Finding the biaxial strain in the (010) plane that gives ReWMo2S8 (Imm2) a target density

The target here is a density of 6.507 g/cm³ for ReWMo2S8 (Imm2), accepted within 0.010 g/cm³. Runs at different values of the biaxial strain in the (010) plane are calculated with PBE+D3(BJ) in VASP until one meets it. The set of settings for which runs can be carried out is fixed to 0, +0.8, +1.6 and +2.4 %.

The starting point is 0 %, and the result there is 6.595 g/cm³.

So far the value is too high. It is known that stretching a crystal usually lowers its density, and this points to +0.8 % as the next setting. The run there returns 6.513 g/cm³.

The search is complete after two runs, because this value is within the tolerance.